### Selecting from crystals that contain oxygen by elastic constant C44

Calculations with AM05 in SIESTA 5.4.2 were run on 13 crystals that contain oxygen, one at a time, to find one whose elastic constant C44 reached 25 GPa within 3 GPa. Values of formation energy from earlier calculations, one per candidate:

```
candidate          structure  formation energy (eV/atom)
BaSr2Nb3O9             P-3m1                     -3.0479
ZrO2                P4_2/nmc                     -3.4958
Sc2GaInO6                R-3                     -2.5541
TiSnO3                  P4mm                     -2.3346
CsLiWO4                F-43m                     -2.3487
La2O3                  P-3m1                     -3.4495
BaNbO3      cubic perovskite                     -2.9691
Cu3AgO2                 R-3m                     -0.2586
Na3AgO2                 R-3m                     -0.8846
Sc2SeO2               I4/mmm                     -2.9998
TiSiO4                 I-4m2                     -2.8182
CsLiCrO4               F-43m                     -2.2152
InCuO2                  R-3m                     -1.0611
```

Among crystals that contain oxygen, a higher formation energy had mostly gone with a lower elastic constant C44 in earlier results. The search was steered by this.

A first calculation on La2O3 gave an elastic constant C44 of 69 GPa. Too high, so a crystal with a higher formation energy was taken next: CsLiCrO4 (formation energy -2.2152 eV/atom). It gave 15 GPa. Linear estimate from the last two results: target at a formation energy of about -2.4438 eV/atom. Closest remaining candidate was CsLiWO4 (-2.3487 eV/atom). Result: 18 GPa. Result too low. Moved to a lower formation energy with Sc2GaInO6 (-2.5541 eV/atom): 52 GPa. Stopped the search after four runs. The results and the search rule placed the formation energy of the wanted crystal between -2.5541 eV/atom and -2.3487 eV/atom. No remaining candidate had a formation energy in that range. The closest was CsLiWO4, with 18 GPa.